Locating a wanted electron affinity among films with (001) faces

This section seeks, among 10 films with (001) faces, a crystal whose electron affinity equals 3.5 eV to within 0.1 eV, with each candidate calculated in turn using PBE as implemented in VASP. The table below gives the band gap of the candidates, taken from earlier calculations.

```
candidate	crystal structure	film	band gap (eV)
LiAlO2(001)	P4_12_12	9.4 Å	3.776
Ag2Se(001)	P2_12_12_1	7.7 Å	0.474
TeO2(001)	P2_12_12_1	8.8 Å	2.862
Mg2ZnO3(001)	–	9 Å, Mg at the surface	1.302
PbF2(001)	Pnma	11.7 Å	4.367
Hf2Ge3O10(001)	–	7 Å, Hf at the surface	1.405
ZnO(001)	rock salt	13.0 Å	0.674
TaNO(001)	P2_1/c	10.3 Å	1.859
Li2HIO(001)	Pnma	6.6 Å	3.921
LuTaO4(001)	P2/c	7.9 Å	3.194
```

Among films with (001) faces, a larger band gap has mostly gone together with a smaller electron affinity in earlier results, which provides a guide for the search.

The first crystal calculated is TeO2(001), which gives 4.1 eV. The result lies above the target, so the next candidate should have a larger band gap. This is LiAlO2(001), whose band gap is 3.776 eV, and it yields 2.5 eV. The last two results, joined by a straight line, point to a band gap of about 3.205 eV. The search therefore continues with LuTaO4(001), whose band gap of 3.194 eV is the closest among those left, and obtains 3.1 eV. After three runs, the search ends without a match. Taken together with the rule that guided the selection, the results so far place the wanted crystal at a band gap between 2.862 eV and 3.194 eV, yet none of the candidates still untried falls within that interval. The closest result obtained was that of LuTaO4(001), at 3.1 eV.